Which of 11 crystals that contain thallium has an elastic constant C13 of 45.8 GPa, within 3.0 GPa? To answer this, the elastic constant C13 is calculated for one candidate at a time with PET-OMat-S in UPET.

For each candidate, the formation energy is known from earlier calculations and is given here.

```
candidate  structure  formation energy (eV/atom)
AlTlSeS       P4/mmm                      −0.241
TlFe3Se3      P6_3/m                      −0.300
InTlTe2       I4/mcm                      −0.386
Cr4GaTlC2      P-6m2                       0.015
TlIr2Ge2       P-3m1                       0.091
Cs2TlAuI6     P4/mmm                      −0.887
Tl5AgSe3       P-62m                      −0.241
TlSe          I4/mcm                      −0.286
LaMgTl         P-62m                      −0.381
Ga2TlP3        I-4m2                      −0.183
ZnTlAsSe         R3m                      −0.226
```

Guided by earlier results for crystals that contain thallium, in which a higher formation energy mostly came with a higher elastic constant C13, the search picks its candidates accordingly. For the first candidate, AlTlSeS, the elastic constant C13 comes out as 36.5 GPa. The value is below the target. Moving to a higher formation energy, the search turns to Ga2TlP3 (−0.183 eV/atom), which gives 46.2 GPa. That crystal meets the target of 45.8 GPa, and the search stops here.